NiPtSi2 (Pmn2_1): matching a target density through the strain along [010] under uniaxial stress

In this example we wanted to know at which strain along [010] under uniaxial stress the density of NiPtSi2 (Pmn2_1) reached 9.53 g/cm³, within 0.01 g/cm³. We answered this with PBEsol calculations in VASP. We restricted ourselves to -3, -1.5, 0, +1.5 and +3 %, because no calculations could be carried out at any other setting.

As a starting point we chose 0 %. The result was 9.57 g/cm³. At this point the value was too high. We knew that stretching a crystal usually lowers its density, so we chose +3 % as the next setting, on the side that this pointed to. It gave 9.49 g/cm³. The last two runs defined a straight line, which met the target at about +1.5 %. We chose +1.5 % as the nearest setting, and it gave 9.53 g/cm³. This was within the tolerance, so the search stopped here.